**Candidates with a given work function from films with (110) faces that contain germanium**

The target is a work function of 4.223 eV, with a tolerance of 0.030 eV, among 12 films with (110) faces that contain germanium. Each candidate is calculated in turn with PBE in Quantum ESPRESSO 7.5.

Each candidate's mean nearest-neighbour distance comes from earlier calculations and is shown in the following table.

\begin{tabular}{lrrr}
\hline
candidate & crystal structure & film & mean nearest-neighbour distance (Å) \\
\hline
CoNiSiGe(110) & Pmm2 & 4.5 Å & 2.32 \\
TiSiGe(110) & F222 & 8.5 Å & 2.55 \\
FeCo2Ge(110) & Heusler & 8.1 Å & 2.42 \\
WSiGe(110) & I4mm & 9.3 Å & 2.56 \\
Ge2Sn3(110) & – & 10 Å, Ge at the surface & 2.87 \\
CoGe(110) & CsCl type & 4.1 Å & 2.50 \\
RuGe(110) & CsCl type & 8.6 Å & 2.58 \\
TiNbGe4(110) & F222 & 6.6 Å & 2.56 \\
LaPtGe(110) & I4\_1md & 6.1 Å & 2.65 \\
GePb(110) & zinc blende & 6.8 Å & 2.80 \\
NiRuGe2(110) & P4/mmm & 6.5 Å & 2.54 \\
NiPtGe2(110) & Pmc2\_1 & 12.4 Å & 2.41 \\
\hline
\end{tabular}

The choice of candidates follows a pattern seen in earlier results for films with (110) faces that contain germanium: a larger mean nearest-neighbour distance mostly comes with a smaller work function. The first candidate is CoGe(110), and its work function comes out as 4.753 eV. Since the value is above the target, a candidate with a larger mean nearest-neighbour distance is chosen: LaPtGe(110), at 2.65 Å. Its result is 3.523 eV. Too low. The search turns to TiSiGe(110), whose mean nearest-neighbour distance of 2.55 Å is smaller, and finds 3.998 eV. A linear estimate from the last two results gives a mean nearest-neighbour distance of about 2.50 Å. With 2.54 Å, NiRuGe2(110) is the closest of the remaining crystals, and it yields 4.554 eV. Outcome of the search: no match. From the guiding rule and the results so far, the mean nearest-neighbour distance sought is between 2.54 Å and 2.55 Å. Among the candidates that remain untried, none has a value in this range. Of all the computed crystals, TiSiGe(110) came closest, at 3.998 eV.